This section follows a search through 16 crystals of four elements for a band gap of 0.945 eV, with a tolerance of 0.090 eV, where each candidate was calculated in turn with PBE+D3(BJ) in GPAW. The crystal structures used here had been relaxed beforehand with r2SCAN. The mean atomic mass, already known for each candidate, is listed in the following table.

```
candidate,structure,mean atomic mass (u)
Al2BAsP2,Imm2,33.61
Al6SbAs2P3,Pm,43.87
Mg3Zn3Cd2Se8,Cmm2,70.35
Si3GeSnC3,Pmm2,38.95
Mg2CdHg3Te6,C2,127.37
Zn3CdHg2S6,Cm,75.17
Mg3Zn3Cd2S8,Cmm2,46.90
In3SbAsP,Imm2,95.35
ZnPbSeS,P4/mmm,95.90
SiGeSO3,P1,30.13
MgCdSn2S4,Cmmm,62.80
MgZn2CdO4,C2,41.43
AlInAg2Te4,I-4,108.49
MgCdHgTe3,C222,120.02
Ge3SnPb3C,Amm2,121.28
Zn2CdSeS2,P3m1,64.38
```

Since earlier results for crystals of four elements mostly pair a higher mean atomic mass with a smaller band gap, candidates were chosen with this in mind. The search begins with MgCdHgTe3, which gives a band gap of 0.659 eV. The value is too low, which points to a crystal with a lower mean atomic mass, and AlInAg2Te4, whose mean atomic mass is 108.49 u, yields 0.625 eV. With AlInAg2Te4, the value moves away from the target rather than toward it, so the mean atomic mass cannot be the whole story. The search therefore continues. As the result falls short of the target, ZnPbSeS, with a lower mean atomic mass of 95.90 u, is calculated next and gives 0.000 eV. Against the expected trend, the result for ZnPbSeS lies further from the target, a sign that more than the mean atomic mass matters. The search proceeds. Since the result lies below the target, the next candidate has a lower mean atomic mass. It is MgCdSn2S4, at 62.80 u, and it gives 0.000 eV. To raise the value, the search moves to a lower mean atomic mass and takes Al2BAsP2 (33.61 u), which gives 0.968 eV. That matches 0.945 eV within the tolerance, so this crystal is the one being looked for.